Among 9 crystals of space group Pm, a crystal is sought whose band gap lies within 0.080 eV of 0.434 eV. The band gap is obtained candidate by candidate from PBEsol calculations in Quantum ESPRESSO 7.5.

The table below records the formation energy of the candidates, taken from earlier calculations.

```
candidate    formation energy (eV/atom)
AlGa2InAs4                       −0.302
HfTi2Pb3O9                       −2.455
MnFe3NiPd                         0.108
HfTi2GeO8                        −2.801
AlGa7As5P3                       −0.357
CsK3Pb2O6                        −1.281
NiPdRu2Si4                       −0.635
HfTi3Si2Ge2                      −0.774
Ti7NiSi8                         −0.724
```

Earlier results for crystals of space group Pm show that those with a higher formation energy mostly have a smaller band gap, and this guides the choice of candidates.

The search started from AlGa7As5P3, for which the calculated band gap is 0.943 eV.

As the value is too high, the search moved to a higher formation energy, taking MnFe3NiPd (0.108 eV/atom). The outcome was 0.000 eV.

The last two results, taken on a straight line, point to a formation energy of approximately −0.106 eV/atom. This is best matched among the remaining crystals by AlGa2InAs4, with −0.302 eV/atom. The result was 0.441 eV.

This crystal meets the requirement, and the search is accordingly closed.